This search looks for the pressure that gives AlSb (zinc blende) a mean nearest-neighbour distance of 2.61 Å, allowing 0.01 Å. All runs are done in GPAW with r2SCAN. For this search, runs are limited to 0, 1.5, 3 and 4.5 GPa.

Run 1 is made at 0 GPa. Result: 2.67 Å. So far the result is too high. It is known that pressure usually brings the atoms closer together. The next setting is therefore 3 GPa, and it yields 2.63 Å.

The last two runs define a straight line that meets the target at about 4.5 GPa. At 4.5 GPa, the nearest setting available, the result is 2.61 Å. The result matches 2.61 Å within the tolerance. The search ends here.